For Ga3AlAs4 (P3m1), we want the thickness of a film with (11-20) faces at which its ionisation energy equals 5.61 eV within 0.02 eV. Runs with LDA in GPAW settle this. The calculations start from structures that had already been relaxed with r2SCAN. Only the settings 4, 6, 8 and 10 Å were available for the calculations.

Starting with 10 Å, we get 5.31 eV. Our first run used the outermost setting there is, and the value it gave is too low. That leaves just one side to explore, so we move on to 8 Å, which yields 5.40 eV.

We are closer, but not there yet, so we continue in the same direction to 6 Å, which gives 5.49 eV. Still short of the target after a step in the right direction, we move on to 4 Å and get 5.62 eV. The result is within the tolerance, so the search is complete after four runs in total.